## Tuning the volume per atom of WMo3N4 (P6_3mc) through the pressure

The aim of this part of the work was to locate the pressure for which the volume per atom of WMo3N4 (P6_3mc) equals 9.925 Å³ within a tolerance of 0.010 Å³. The calculations were carried out with r2SCAN in the unnamed code. Since runs are possible only at 0, 2.5, 5 and 7.5 GPa, the answer is restricted to these values.

The first calculation, at 0 GPa, gives 10.059 Å³. It is known that pressure lowers the volume per atom. As the current result was too high, this pointed to 2.5 GPa as the next setting, and the run there gave 9.990 Å³. Drawing a straight line through the last two points suggests that the target is reached at roughly 4.9 GPa. At the nearest available setting, 5 GPa, the calculation yields 9.923 Å³. This is close enough to the target of 9.925 Å³ to fall within the tolerance, which ended the search.